Which of the 12 crystals of space group Amm2 has a Debye temperature of 848.8 K, within 20.0 K? We calculate the Debye temperature of one candidate after another with PET-OMAD-S+D3(BJ) in UPET. Earlier calculations provide the mean nearest-neighbour distance for each of the candidates, which we collect in the table below.

| candidate | mean nearest-neighbour distance (Å) |
|---|---|
| Al8Sb6AsP | 2.51 |
| MgZnCd2Se4 | 2.49 |
| Sc2Al3InN6 | 2.03 |
| Al4As3P | 2.39 |
| In4As3P | 2.57 |
| Al2B2AsP3 | 2.10 |
| Ga4In4As3P5 | 2.41 |
| Sc2Al3GaN6 | 2.01 |
| AlGa3BiAs3 | 2.46 |
| Ga4As3P | 2.38 |
| Zn2Cu4SiGeSe8 | 2.34 |
| Al4AsP3 | 2.36 |

Earlier results for crystals of space group Amm2 show that those with a larger mean nearest-neighbour distance mostly have a lower Debye temperature, and we use this to guide the choice of the next candidate.

We start with In4As3P and obtain a Debye temperature of 242.8 K. As this falls short, the next choice is Al2B2AsP3, whose mean nearest-neighbour distance of 2.10 Å is smaller, and its result is 557.0 K. Since the result is below the target, we turn to a crystal with a smaller mean nearest-neighbour distance, namely Sc2Al3GaN6 (2.01 Å). It gives 945.9 K. A straight line through the last two results puts the target at a mean nearest-neighbour distance of about 2.03 Å. Of the candidates left, Sc2Al3InN6 comes nearest with 2.03 Å, and it gives 842.1 K. This crystal satisfies the target of 848.8 K, which ends the search.